# Finding the biaxial strain in the (10-10) plane that gives MgZnO2 (P-6m2) a chosen volume per atom

At which biaxial strain in the (10-10) plane does the volume per atom of MgZnO2 (P-6m2) reach 10.739 Å³, within 0.006 Å³? Calculations with LDA in Quantum ESPRESSO answer this. Calculations are available only at -1.5, -1, -0.5 and 0 %.

At 0 %, the first result is 10.778 Å³. The last result was too high. In general, stretching a crystal usually gives it more volume. This led to -1 % as the next setting, with a result of 10.695 Å³. A straight line through the last two runs reaches the target at about -0.47 %. The nearest available setting is -0.5 %. It gives 10.737 Å³. This is within the tolerance, and the search ended.